Search for the biaxial strain in the (0001) plane that brings the minimum direct gap of GaInSe2 (P-6m2) to 1.48 eV, within 0.04 eV, using GLLB-SC calculations in GPAW. Before these runs the structures were relaxed with a different method, r2SCAN+D3(BJ). We are restricted to -1.6, -0.8, 0, +0.8 and +1.6 %. Any other setting cannot be run.

At 0 % the result is 1.27 eV. The value is too low, but a single run gives no direction. Tried +1.6 % next and got 0.87 eV. Drawing a straight line through the last two points puts the target near -0.84 %. The closest setting on offer is -0.8 %. Result: 1.46 eV. That meets the target of 1.48 eV within tolerance. No further runs needed.

Each of the runs above appears in the following table, in chronological order.

```
strain (%)  minimum direct gap (eV)
0                              1.27
1.6                            0.87
-0.8                           1.46
```